# Selection of crystals that contain indium by band gap

The search looked for a band gap of 0.6 eV, within 0.1 eV, among 9 crystals that contain indium. Each candidate was calculated in turn in Quantum ESPRESSO 7.5 at the WC level. Before these calculations, all structures had been relaxed with r2SCAN.

Each candidate's mean atomic mass had been known before the search and is given here.

```
candidate           mean atomic mass (u)
In2CdGeBi4 (I-42m)                156.32
ScInN2 (P4/mmm)                    46.95
InNi2Ag3 (P-6m2)                   92.64
GaInS3 (C2/m)                      56.14
YInSi2O7 (C2)                      33.81
AlIn4As5 (R3m)                     86.09
Y2GaInO6 (R3)                      45.83
AlGa4InP6 (P3m1)                   50.54
In2Cu3Bi (Amm2)                   104.88
```

For crystals that contain indium, earlier results indicated that the band gap was mostly smaller where the mean atomic mass was higher. This rule guided the search. First, In2CdGeBi4 was taken, giving a band gap of 0.0 eV. Too low. The search moved to a lower mean atomic mass and chose In2Cu3Bi, at 104.88 u, which gave 0.0 eV. The value lay below the target, so AlIn4As5, with a lower mean atomic mass (86.09 u), followed. It gave 0.0 eV. Since the value fell short of the target, the next candidate was GaInS3, with a lower mean atomic mass of 56.14 u. Its result was 0.6 eV. This crystal matched the target of 0.6 eV, and the search was ended after four runs.